The pressure at which the volume per atom of CsPbBr3 (cubic perovskite) reaches 38.42 Å³, within 0.70 Å³, was determined by calculations with PBEsol in the unnamed code. The answer has to be looked for among -2, -1, 0, 0.3, 1.5, 3, 5, 7.5 and 10 GPa, since runs are possible at these settings only.

First, a run at 0 GPa was made, giving 40.50 Å³. The run so far gave a value that is too high, and pressure lowers the volume per atom. This points towards 5 GPa, which was run next and gave 34.54 Å³. A straight line through the last two results gives about 1.74 GPa for the target. The nearest available setting is 1.5 GPa, which gave 38.11 Å³. This agrees with the target of 38.42 Å³ within the tolerance. In total, three runs were made.